## Finding a crystal with a target formation energy among crystals that contain zirconium

The task is to pick, from 13 crystals that contain zirconium, a crystal whose formation energy is -2.4397 eV/atom, within 0.1000 eV/atom. The formation energy is computed with PBEsol in VASP 6.6.1, one candidate after another.

Earlier calculations give the mean nearest-neighbour distance for every candidate, listed below.

```
candidate           structure  mean nearest-neighbour distance (Å)
Ca2ZrSnO6                 R3m                                 2.09
ZrHfPb2O6                Imm2                                 2.10
ZrO2                   rutile                                 2.10
ZrHf2SnO8                Pmmm                                 2.08
ZrHfO4                   P2/c                                 2.05
ZrTiCo2P2               P-4m2                                 2.38
Mg2Zr             cubic Laves                                 3.00
ZrSnO3       cubic perovskite                                 2.24
Zr2CuPt                P4/mmm                                 2.82
Zr3Hf4Al                P-6m2                                 3.06
ZrTi3S2O6                C2/m                                 2.02
ZrTi2Ni2Si3                Pm                                 2.37
ZrTiTaNiSi4                Pm                                 2.41
```

In crystals that contain zirconium, the mean nearest-neighbour distance and formation energy have tended to move together in earlier results: a larger mean nearest-neighbour distance mostly means a higher formation energy. That guides the search.

1. The first candidate, Mg2Zr, gives 0.1751 eV/atom.
2. This is too high. Going to a smaller mean nearest-neighbour distance leads to ZrSnO3, at 2.24 Å, which gives -2.4160 eV/atom.

So this is the one, and the search ends after two runs.